**Candidates among films that contain gallium for a chosen ionisation energy**

This entry records a search among 9 films that contain gallium for one with an ionisation energy of 5.197 eV, within 0.060 eV. Candidates are calculated one after another with revPBE, using SIESTA 5.4.2. The crystal structures were relaxed beforehand with PBEsol. The candidates and their band gap, taken from earlier calculations, are shown below.

| candidate | crystal structure | film | band gap (eV) |
|---|---|---|---|
| AlGaInAs3(010) | Cm | 4.1 Å | 1.79 |
| GaAlN2(11-20) | P3m1 | 7.9 Å | 2.30 |
| Ga3SbAs2(010) | Imm2 | 18.5 Å | 0.69 |
| Ga2O3(100) | C2/m | 11.9 Å | 2.32 |
| VGaC2(11-20) | P6_3mc | 8.2 Å | 0.56 |
| Al3Ga10C2(0001) | – | 12 Å, Al at the surface | 0.15 |
| GaP(110) | zinc blende | 5.8 Å | 0.41 |
| Al2GaIn3As3P3(010) | Cm | 12.3 Å | 1.22 |
| GaAl3N4(11-20) | P3m1 | 7.8 Å | 2.56 |

Earlier results for films that contain gallium show that those with a larger band gap mostly have a higher ionisation energy, which guides the choice of candidate. The search starts with Ga3SbAs2(010), which gives 4.345 eV. As the result is too low, the search moves to a larger band gap, choosing Al2GaIn3As3P3(010) (1.22 eV). This gives 5.057 eV. The result falls short of the target, so a crystal with a larger band gap is needed. AlGaInAs3(010), with 1.79 eV, gives 5.138 eV. That matches the target of 5.197 eV, and the search stops after three runs.